# Choosing the pressure that gives SiO2 (I-42d) a target minimum direct gap

The task: find the pressure at which SiO2 (I-42d) has a minimum direct gap of 6.047 eV, give or take 0.040 eV. Each trial is a PBEsol calculation run in VASP. Only the settings 0, 2, 4 and 8 GPa are open to us, so we work with these.

Our first try is at 0 GPa, and it comes out at 5.779 eV. We began at one end of the range and got a value below the target. The search can only continue in one direction now. Trying 2 GPa gives 6.030 eV. We are done. At 2 GPa the result is 6.030 eV, close enough to the target of 6.047 eV, after two runs in total.